We sought to identify which of 10 crystals that contain iron has a density of states at the Fermi level of 0.48 states/eV per atom, to within 0.01 states/eV per atom, by calculating the density of states at the Fermi level of one candidate at a time with r2SCAN in VASP. All calculations were carried out on structures relaxed beforehand with PBEsol. For each candidate the mean atomic mass is already available, and the values are listed below.

```
candidate  structure  mean atomic mass (u)
FeCoSb4         P2/m                100.30
FeIr3Sn4          R3                138.42
Fe3NiN         Pm-3m                 48.05
FeMoBiP         P3m1                 97.94
Fe3NiC         Pm-3m                 47.65
Fe3NiP         Pm-3m                 51.44
FeCo            Cmm2                 57.39
La2AlFeO6        R-3                 45.66
FeMoAsP         P3m1                 64.42
Fe3NiO         Pm-3m                 48.45
```

Earlier data for crystals that contain iron suggest that the mean atomic mass and the density of states at the Fermi level vary in opposite directions: where the mean atomic mass is higher, the density of states at the Fermi level is mostly lower. The choice of candidates followed this pattern.

The search started with La2AlFeO6, yielding 0.84 states/eV per atom. The result lies above the target. The next candidate, FeMoBiP, has a higher mean atomic mass (97.94 u) and gave 0.68 states/eV per atom. To lower the value, a candidate with a higher mean atomic mass was selected. FeIr3Sn4, with 138.42 u, gave 0.47 states/eV per atom. As the value lies within the tolerance, this is the crystal sought, found after three runs.